Search among crystals that contain bismuth for a target density

The aim of this search is a density of 7.34 g/cm³ within 0.09 g/cm³ among 11 crystals that contain bismuth. The density of each candidate was calculated individually with PBE+D3(BJ) in GPAW 26.7.0. I used the already known mean atomic masses of the candidates, collected in the following table.

| candidate | structure | mean atomic mass (u) |
|---|---|---|
| Bi2SbSe3 | P3m1 | 129 |
| BiSbSe3 | R3m | 114 |
| Bi2Sb2Se3S3 | R3m | 99 |
| YBiTeO2 | I4mm | 91 |
| Bi4Te3Se3 | P2/m | 146 |
| PdBi2 | I4/mmm | 175 |
| Bi4TeSe2S3 | P2/m | 122 |
| Mg2BiBr | R3m | 84 |
| TaBiH2S6 | R3 | 58 |
| GaInBiAs | Pmm2 | 117 |
| GaInBi2 | P-4m2 | 151 |

In earlier results for crystals that contain bismuth, the ones whose mean atomic mass is higher mostly have a density that is higher. This trend, which I apply only within crystals that contain bismuth, guided the choice.

1. Starting with BiSbSe3, I obtain 6.95 g/cm³.
2. To raise the result, I turned to Bi4TeSe2S3, which has a higher mean atomic mass of 122 u. Its result is 7.29 g/cm³.

The search therefore ends here, with this crystal as the one sought.